Among 12 crystals that contain aluminium, we look for one with a mean nearest-neighbour distance of 2.4633 Å, within 0.0400 Å. We calculate candidates one by one with PET-OMat-S in UPET 0.3.1.

We already know the mean atomic mass of every candidate, as the table shows.

<table>
<tr><th>candidate</th><th>structure</th><th>mean atomic mass (u)</th></tr>
<tr><td>TiTa2AlCo8</td><td>P3m1</td><td>75.7</td></tr>
<tr><td>AlWN2</td><td>Imm2</td><td>59.7</td></tr>
<tr><td>Al4As2PN</td><td>P-42m</td><td>37.8</td></tr>
<tr><td>TiTaAl9Mo</td><td>Fmm2</td><td>47.3</td></tr>
<tr><td>Zn2Al2O5</td><td>P6_3/mmc</td><td>29.4</td></tr>
<tr><td>AlNO4</td><td>I-4</td><td>17.5</td></tr>
<tr><td>Al3GaAu2</td><td>Pmmm</td><td>90.8</td></tr>
<tr><td>AlCo2Cu2</td><td>Imm2</td><td>54.4</td></tr>
<tr><td>Al2TeS2</td><td>I4_1md</td><td>49.1</td></tr>
<tr><td>NbAlC2</td><td>P4/mmm</td><td>36.0</td></tr>
<tr><td>Y4AlInN6</td><td>P3m1</td><td>48.5</td></tr>
<tr><td>YAl3B2N6</td><td>P3m1</td><td>23.0</td></tr>
</table>

Earlier results on crystals that contain aluminium point to a trend: where the mean atomic mass is higher, the mean nearest-neighbour distance is mostly larger. This trend guides the choice.

We start with Y4AlInN6, whose mean nearest-neighbour distance comes out at 2.1641 Å.

The result falls short, so we pick AlWN2, whose mean atomic mass is higher at 59.7 u. We obtain 2.1157 Å.

AlWN2 goes the wrong way. The rule of thumb fails here, and other factors besides the mean atomic mass matter. We need a higher value, so we choose TiTa2AlCo8, with a higher mean atomic mass of 75.7 u. Its result is 2.4578 Å.

This crystal meets the requirement, and we end the search.